This entry records a search among 11 crystals of space group P-6m2 for one with a shear modulus of 85 GPa, within 6 GPa. Candidates are calculated one after another with PBE, using CP2K.

For reference, the table below lists the mean nearest-neighbour distance of every candidate from previous calculations.

```json
[
  {"candidate": "Y2Te2O", "mean nearest-neighbour distance (Å)": 2.7380},
  {"candidate": "Y2Te2Se", "mean nearest-neighbour distance (Å)": 2.9543},
  {"candidate": "WN2", "mean nearest-neighbour distance (Å)": 1.6508},
  {"candidate": "SrCaO2", "mean nearest-neighbour distance (Å)": 2.5013},
  {"candidate": "KSn2AsBr2", "mean nearest-neighbour distance (Å)": 3.1413},
  {"candidate": "Ge3Sn", "mean nearest-neighbour distance (Å)": 2.5384},
  {"candidate": "Y2Te2S", "mean nearest-neighbour distance (Å)": 2.9097},
  {"candidate": "Al3Ir", "mean nearest-neighbour distance (Å)": 2.6416},
  {"candidate": "PtRu5", "mean nearest-neighbour distance (Å)": 2.6450},
  {"candidate": "WP2", "mean nearest-neighbour distance (Å)": 2.2759},
  {"candidate": "LuGaIn2O6", "mean nearest-neighbour distance (Å)": 2.0966}
]
```

Among crystals of space group P-6m2, a larger mean nearest-neighbour distance has mostly gone with a lower shear modulus in earlier results. The search uses this to pick the next candidate.

1. The search starts with Y2Te2S, which gives 16 GPa.
2. This is too low, so a crystal with a smaller mean nearest-neighbour distance is tried next: Ge3Sn, whose mean nearest-neighbour distance is 2.5384 Å. It gives 34 GPa.
3. Since this lies below the target, the next candidate is WP2, with a smaller mean nearest-neighbour distance of 2.2759 Å. It gives 82 GPa.

With this result the crystal sought has been found, and the search ends.